Which of 12 crystals of space group P3m1 has a density of states near the Fermi level of 0.20 states/eV per atom, within 0.02 states/eV per atom? The density of states near the Fermi level is calculated with LDA in GPAW 26.7.0, one candidate at a time. Geometries come from an earlier relaxation with rev-vdW-DF2. The mean atomic mass of each candidate, known beforehand, is listed below.

```
candidate   mean atomic mass (u)
Al2CuGeS5                  38.94
NbGe2SbTe5                110.88
NbSi3SnC3                  41.49
TaMoSnSe6                  96.60
NbMoTe2Se2                100.33
TaWSe3S                   105.63
Al2CuPbS5                  53.89
VSnSe3S                    73.10
Al2CuSnS5                  44.06
Sn2Te2SeS                 100.61
Si5GeC4                    26.11
HfWSe2S2                   97.40
```

In earlier results for crystals of space group P3m1, mean atomic masses and densities of states near the Fermi level mostly rise together: a higher mean atomic mass, a higher density of states near the Fermi level. The selection follows this trend.

1. Starting with TaWSe3S, the density of states near the Fermi level comes out at 0.45 states/eV per atom.
2. Above the target. Next is Al2CuPbS5, whose mean atomic mass is lower at 53.89 u, with a result of 0.47 states/eV per atom.
3. With Al2CuPbS5 the result moved the wrong way, which shows that the mean atomic mass does not account for everything. Since that is too high, Si5GeC4, with a lower mean atomic mass of 26.11 u, is next. Result: 0.20 states/eV per atom.

It meets the target 0.20 states/eV per atom, and the search ends with this crystal.